# Search over biaxial strain in the (001) plane for a target in-plane stress of Mn2FeNi9 (Cmmm)

Search over biaxial strain in the (001) plane for Mn2FeNi9 (Cmmm). Target in-plane stress: −6.80 GPa within 0.60 GPa. Each run is a PBEsol calculation in Quantum ESPRESSO 7.5. The available settings are -2, -1, +1 and +2 %. No others can be run.

First setting −1 %. The value comes out as −3.03 GPa.

The result is too high. From physics, more stretching needs more tensile stress. That points to −2 % as the next setting. −2 % gives −6.52 GPa.

The value is within the tolerance. The target was −6.80 GPa. Runs made: two runs.